The question is which of 13 crystals that contain magnesium has a band gap of 2.04 eV, within 0.05 eV. I calculate the band gap with LDA+U in Quantum ESPRESSO, one candidate at a time. The crystal structures were relaxed beforehand with PBEsol.

The table below gives the known mean atomic mass of each candidate.

```
candidate           mean atomic mass (u)
MgVO2 (C2/m)                        26.8
MgVSe2 (C2/m)                       58.3
MgZnTe2 (P3m1)                      86.2
MgCdTe2 (P3m1)                      98.0
MgZnO2 (P3m1)                       30.4
MgZnO2 (R-3m)                       30.4
MgMnTe2 (P3m1)                      83.6
MgV2ZnO6 (Amm2)                     28.8
MgVO3 (Cmcm)                        24.6
MgZnO2 (Fmm2)                       30.4
Mg4CdSe3S2 (I-4m2)                  51.1
MgZnCdO3 (P1)                       41.7
MgZnCdO3 (Cm)                       41.7
```

Earlier results for crystals that contain magnesium show that those with a higher mean atomic mass mostly have a smaller band gap. This relation guides the choice among the candidates.

1. First run: MgMnTe2, giving 1.33 eV.
2. Since the result is below the target, I picked a crystal with a lower mean atomic mass: Mg4CdSe3S2, at 51.1 u. It gives 1.85 eV.
3. The value lies below the target, which points to a lower mean atomic mass. The next candidate is MgZnCdO3 (P1), with 41.7 u, and it yields 0.93 eV.
4. The rule of thumb fails for MgZnCdO3 (P1), whose result is further from the target. I note that mean atomic mass is not decisive and go on. Since the result is below the target, I picked a crystal with a lower mean atomic mass: MgVO3, at 24.6 u. It gives 2.25 eV.
5. The straight line through the last two results meets the target near a mean atomic mass of 27.3 u, so I ran MgVO2, whose mean atomic mass of 26.8 u is the closest left. It gives 2.14 eV.
6. That is too high, so the next candidate should have a higher mean atomic mass. I chose MgZnO2 (P3m1), whose mean atomic mass is 30.4 u. It gives 2.04 eV.

This is the crystal I was looking for, so the search ends here.